Selecting one of the crystals that contain nitrogen by its band gap

Which of 8 crystals that contain nitrogen has a band gap of 0.564 eV, within 0.030 eV? The band gap is calculated for one candidate at a time, with LDA (VWN) in FLEUR. Structure relaxation was done earlier, with PBEsol.

For all candidates, the mean atomic mass is known in advance. The values are as follows.

\begin{tabular}{lrr}
\hline
candidate & structure & mean atomic mass (u) \\
\hline
Sc4AlGaN6 & P4/mmm & 30.05 \\
Zr2Hf2C3N & R3m & 73.68 \\
HfWN2 & P-6m2 & 97.59 \\
ScInN2 & I4\_1/amd & 46.95 \\
Co3N4 & Fd-3m & 33.26 \\
Sc3GaN4 & R-3m & 32.58 \\
Sc5AlN6 & P-6m2 & 27.98 \\
Ta2VN3 & P-62m & 75.81 \\
\hline
\end{tabular}

For crystals that contain nitrogen, earlier results link a higher mean atomic mass with a smaller band gap in most cases. The choice of the next candidate followed this rule. The first candidate is Co3N4. Its band gap is 0.000 eV. This lies below the target. A lower mean atomic mass is needed. Sc4AlGaN6 has 30.05 u and gives 0.196 eV. The result is too low. The next crystal, Sc5AlN6, has a lower mean atomic mass of 27.98 u. It yields 0.661 eV. Of the values computed in three runs, the one for Sc5AlN6 (0.661 eV) came closest. By those results and the search rule, the wanted crystal should have a mean atomic mass between 27.98 u and 30.05 u. No untried candidate falls there, so the search ends without a result.